Finding the strain along [0001] under uniaxial stress that gives Li (hcp) a set basal-plane phonon-limited resistivity at 300 K

The task: find the strain along [0001] under uniaxial stress that gives Li (hcp) a basal-plane phonon-limited resistivity at 300 K of 8.41 μΩ cm, within 0.05 μΩ cm. We calculate with r2SCAN in the unnamed code. Our data set gives results at -3, -1.5, 0, +1.5 and +3 % only.

We start at 0 %. The result is 9.03 μΩ cm. The value is too high. One run does not show which way to go, so we try -3 %. It gives 9.35 μΩ cm. Wrong direction. We switch to +1.5 % on the other side and get 8.69 μΩ cm. A straight line through the last two runs reaches the target at about +3.4 %. The nearest available setting is +3 %. It gives 8.40 μΩ cm. The search ends here. +3 % gives 8.40 μΩ cm, which meets the target of 8.41 μΩ cm.